Candidates from 11 crystals that contain niobium are calculated one by one with LDA in VASP 6.6.1 until one has a density of 5.061 g/cm³ within 0.200 g/cm³. Known values of mean atomic mass for the candidates are given below.

| candidate | structure | mean atomic mass (u) |
|---|---|---|
| HfNb2Pb3O9 | Cmmm | 75.33 |
| Nb2NiSi2 | Immm | 60.14 |
| Nb6CN2 | P-31m | 66.38 |
| NbW2C2N | P3m1 | 83.10 |
| NbSiC2 | P3m1 | 36.25 |
| SrNbAsS6 | P312 | 49.76 |
| LaNbSiGeO8 | I-4m2 | 38.38 |
| Hf2TiNbO8 | Pmmm | 52.15 |
| NbSi2C3 | P3m1 | 30.85 |
| ScTi6Nb | P-6m2 | 53.13 |
| NbSe2 | R-3m | 83.62 |

Previous results for crystals that contain niobium link a higher mean atomic mass mostly to a higher density, and the choice is based on this.

Nb2NiSi2 comes first and gives 7.219 g/cm³. This is too high, so a crystal with a lower mean atomic mass follows: SrNbAsS6 (49.76 u), which gives 3.622 g/cm³. A linear estimate from the last two results places the target at a mean atomic mass of about 53.91 u. The closest remaining candidate is ScTi6Nb, at 53.13 u, which gives 5.216 g/cm³. The search therefore ends here, with this crystal as the one sought.